The aim is to find which of 8 crystals that contain cadmium has a maximum zone-centre phonon frequency without LO shift of 305 cm⁻¹, within 10 cm⁻¹. The maximum zone-centre phonon frequency without LO shift is calculated for one candidate at a time, with SevenNet-l3i5 in SevenNet. The table below lists the bulk modulus for each candidate. The values come from earlier calculations.

| candidate | structure | bulk modulus (GPa) |
|---|---|---|
| NaEuCd2 | P4/mmm | 15 |
| ZnCdCuO3 | P3m1 | 113 |
| TiCdCu2Se4 | I-42m | 56 |
| MgZnCd3Te5 | Cm | 36 |
| YCd4SbO4 | P4/mmm | 70 |
| Cd4Fe2Te3Se3 | Pm | 44 |
| MnCdO2 | R-3m | 119 |
| ZnCdGe2O6 | R3 | 110 |

The choice of candidates rests on earlier results for crystals that contain cadmium. In these, the maximum zone-centre phonon frequency without LO shift is mostly higher where the bulk modulus is higher. The first calculation is for Cd4Fe2Te3Se3. It yields a maximum zone-centre phonon frequency without LO shift of 199 cm⁻¹. Being below the target, this calls for a candidate with a higher bulk modulus. YCd4SbO4, at 70 GPa, gives 420 cm⁻¹. A straight line through the last two points indicates a bulk modulus of about 56 GPa, and TiCdCu2Se4, whose bulk modulus of 56 GPa is the nearest among the rest, returns 305 cm⁻¹. The target was 305 cm⁻¹, and this result lies within the tolerance. This crystal is therefore the one that was sought.